We ask at which pressure the lattice parameter c of Si2GeN4 (Pm) reaches 7.759 Å, within 0.010 Å, and answer with PBE calculations in Quantum ESPRESSO 7.5. Runs are available at 0, 5, 10 and 20 GPa and at no other setting.

The first run, at 0 GPa, gives 7.818 Å. The value so far is too high. Since pressure usually shortens the lattice parameters, the search moves to 10 GPa, which gives 7.706 Å. Drawing a straight line through the last two results places the target near 5.3 GPa. We take 5 GPa, the nearest setting we can use, and obtain 7.759 Å. The value is close enough to the target, so the search concludes after three runs.